Search for a wanted transverse speed of sound among crystals that contain iridium

The goal is a transverse speed of sound of 3.165 km/s, within 0.040 km/s, and the candidates are 12 crystals that contain iridium. Calculations with MACE-MPA-0 in MACE 0.3.16 are done for one candidate at a time.

The following table gives the volume per atom of the candidates, based on earlier calculations.

\begin{tabular}{lrr}
\hline
candidate & structure & volume per atom (Å³) \\
\hline
Mn3CoIr2Ge6 & Cmmm & 15.570 \\
Al8NiAgIr2 & C222 & 15.740 \\
Sc2PtIr & P4/mmm & 17.319 \\
CoNi6IrSi8 & Pm & 12.338 \\
TiAlIr & I4mm & 15.140 \\
NbIr & P4/mmm & 16.218 \\
CoNi2IrGe4 & Pm & 14.217 \\
YCoIr4 & Cmmm & 16.743 \\
Ir3RuSi3Ge & R3 & 13.446 \\
AgPt2IrMo4 & Pmm2 & 15.416 \\
IrSi & P2\_13 & 13.193 \\
Co2Ir & CdI2 type & 12.447 \\
\hline
\end{tabular}

In earlier results for crystals that contain iridium, the volume per atom and the transverse speed of sound mostly move in opposite directions, so that a larger volume per atom tends to mean a lower transverse speed of sound. The candidates are picked with this in mind. A first calculation for Ir3RuSi3Ge gives a transverse speed of sound of 2.811 km/s. Since the value is too low, the next choice is CoNi6IrSi8, with a smaller volume per atom of 12.338 Å³. The result is 3.300 km/s. From the last two results, a straight line reaches the target at a volume per atom of roughly 12.644 Å³. The remaining candidate closest to this is Co2Ir, at 12.447 Å³, and it gives 3.152 km/s. This meets the target: Co2Ir gives 3.152 km/s. In total, three runs were needed.